## Comparing crystals that contain hafnium against a target volume per atom

Calculations with rVV10, run in the unnamed code, are made one candidate at a time to find which of 13 crystals that contain hafnium reaches a volume per atom of 26.52 Å³, within 0.50 Å³. Already available for all candidates is the mean atomic mass, shown in the table.

| candidate | structure | mean atomic mass (u) |
|---|---|---|
| HfTiSe2S2 | P2/m | 74.74 |
| HfSeS | P3m1 | 96.51 |
| HfPtPbO4 | I4mm | 92.11 |
| HfVPd3Te10 | Cm | 121.65 |
| Hf2TeSe2S | P3m1 | 112.43 |
| HfC | P3m1 | 95.25 |
| Ba3HfTi2O9 | Cmm2 | 55.35 |
| HfTiS4 | P-3m1 | 59.10 |
| HfSiSnC | R3m | 84.32 |
| ZrHfTeS3 | Cm | 82.25 |
| Hf3MoS8 | P-3m1 | 73.99 |
| HfWS4 | P-6m2 | 81.76 |
| HfMo3Te8 | Pm | 123.93 |

Earlier results for crystals that contain hafnium show that those with a higher mean atomic mass mostly have a larger volume per atom. This guides the choice of candidates.

First in line is HfTiSe2S2, with a calculated value of 22.76 Å³.

Too low. A higher mean atomic mass should help, so HfPtPbO4 (92.11 u) comes next and yields 14.73 Å³.

Contrary to the rule of thumb, HfPtPbO4 took the value further from the target. The mean atomic mass is clearly not all that counts, and the search continues. To bring the value up, the search moves to a higher mean atomic mass. With 121.65 u, HfVPd3Te10 is chosen, and it gives 27.26 Å³.

This is too high, so a crystal with a lower mean atomic mass is tried next: Hf2TeSe2S, whose mean atomic mass is 112.43 u. It gives 26.29 Å³.

That matches the target of 26.52 Å³, so this is the crystal that was sought.